# ZrZnAgC2 (I-4m2): tuning the lattice parameter c through the pressure

The task is to find the pressure that brings the lattice parameter c of ZrZnAgC2 (I-4m2) to 11.394 Å, within 0.020 Å. Each run is a calculation with MACE-MPA-0 in MACE. Runs are possible at 0, 1.5, 3 and 6 GPa, and at no other setting.

The first run, at 6 GPa, gives 11.088 Å.

The current value is too low. We recall that pressure usually shortens the lattice parameters. This points to 1.5 GPa as the next setting, and the calculation gives 11.289 Å.

The last two runs define a straight line. It meets the target at roughly -0.9 GPa. The closest setting available is 0 GPa, with a result of 11.391 Å.

That value falls within the tolerance, and the search stops here.